### How the biaxial strain in the (001) plane can bring GaB2PN2 (I-4m2) to a wanted mean nearest-neighbour distance

This part of the report searches for the biaxial strain in the (001) plane that gives GaB2PN2 (I-4m2) a mean nearest-neighbour distance of 1.7916 Å, within 0.0020 Å, based on calculations with PBEsol in CP2K. Only the settings 0, +1.2, +2.4 and +3.6 % were available for the runs.

I started with a run at 0 %, which gives 1.7783 Å.

It is known that stretching a crystal usually moves its atoms apart. As the current value was too low, this pointed towards +1.2 %, and that run returned 1.7907 Å. This meets the target of 1.7916 Å within the tolerance, which brought the search to an end.